Identifying a crystal with a given volume per atom among crystals that contain manganese

For 11 crystals that contain manganese, the volume per atom is computed candidate by candidate with MEAM in LAMMPS 22 Jul 2025 until one reaches 11.57 Å³ within 0.03 Å³. For guidance, the already known mean atomic mass of the candidates is tabulated below.

```json
[
  {"candidate": "MnCo7 (Cmm2)", "mean atomic mass (u)": 58},
  {"candidate": "MnCo3 (R-3m)", "mean atomic mass (u)": 58},
  {"candidate": "MnFe6 (C2/m)", "mean atomic mass (u)": 56},
  {"candidate": "MnFe3 (P2/m)", "mean atomic mass (u)": 56},
  {"candidate": "MnFe2 (CdI2 type)", "mean atomic mass (u)": 56},
  {"candidate": "MnFe2Ni3 (P4/mmm)", "mean atomic mass (u)": 57},
  {"candidate": "MnFeCo6 (Pmm2)", "mean atomic mass (u)": 58},
  {"candidate": "Mn3Fe5 (Im-3m)", "mean atomic mass (u)": 56},
  {"candidate": "MnFeNi (I4mm)", "mean atomic mass (u)": 56},
  {"candidate": "MnFeCo3Ni3 (P-4m2)", "mean atomic mass (u)": 58},
  {"candidate": "MnFe3 (P4/mmm)", "mean atomic mass (u)": 56}
]
```

For crystals that contain manganese, a smaller volume per atom is mostly found together with a higher mean atomic mass, according to earlier results. Candidates are chosen accordingly. The search starts with MnCo3: 11.18 Å³. The last value lies below the target. Moving to a lower mean atomic mass, MnFe2Ni3 (57 u) is calculated, and 11.56 Å³ is obtained. As this result lies within tolerance of the target value, this crystal is the one sought.